This section searches for the strain along [110] under uniaxial stress that brings the transverse strain of AlAs (zinc blende) to 0.78 %, to within 0.08 %, using PBEsol calculations in Quantum ESPRESSO 7.5. For this question the available settings are -3, -1.5, +1.5 and +3 %. No other values can be computed.

At +1.5 %, the first run yields -0.39 %.

Here the value is too low, and a crystal that is stretched in one direction usually shrinks across it. This points to -1.5 % as the next setting, which yields 0.38 %.

Following a straight line through the last two runs, the target lies near -3.1 %. The next run uses -3 %, the nearest setting, and gives 0.76 %.

This meets the target of 0.78 % within the tolerance, and no further runs are needed.